Using w2dynamics with PBEsol+DMFT, we calculate the quasiparticle mass enhancement of 13 crystals of space group P4/mmm that contain nickel, one at a time, looking for a value of 1.228 within 0.040. Before these calculations, all structures were relaxed using r2SCAN. The DMFT results are for the paramagnetic state at 600 K. Earlier calculations give the maximum lasting d-shell moment of each candidate, as listed in the table below.

```
candidate    max. lasting moment of a d shell (μB)
NiPdSn4                                       0.06
Ca2Ni2O5                                      0.51
GaNi5P                                        0.04
InNiAu2                                       0.14
Ni6PtSn                                       0.36
NiPt3Si4Ge4                                   0.03
NiSiGe                                        0.05
TiAl3Ni2                                      0.29
Al3Ni2Ag                                      0.02
NiPt                                          0.32
NiPtSi4                                       0.04
TaAl3Ni2                                      0.03
In4NiPd                                       0.04
```

Among crystals of space group P4/mmm that contain nickel, a larger maximum lasting d-shell moment has mostly gone with a larger quasiparticle mass enhancement in earlier results. This helps us decide which candidate to try.

Our first candidate, NiPdSn4, gives 1.082. The result is below the target, so we move to a crystal with a larger maximum lasting d-shell moment. We choose TiAl3Ni2 (0.29 μB), which gives 1.238. As this falls within the tolerance, the search ends with this crystal, after two runs in total.